The biaxial strain in its plane at which the work function of NbSe2 (single layer) reaches 5.612 eV, within 0.009 eV, was sought by calculations at the PBEsol level with GPAW 26.7.0. For this search, computations are limited to the settings -2.4, -1.2, 0, +1.2 and +2.4 %.

The starting point was +2.4 %, for which 5.664 eV was found.

A value above the target was obtained in the first run, which used a setting at one end of the range. The search is therefore continued on the one remaining side, with +1.2 %. The result is 5.618 eV. The target of 5.612 eV is thus met within the tolerance, and the search is ended after two runs.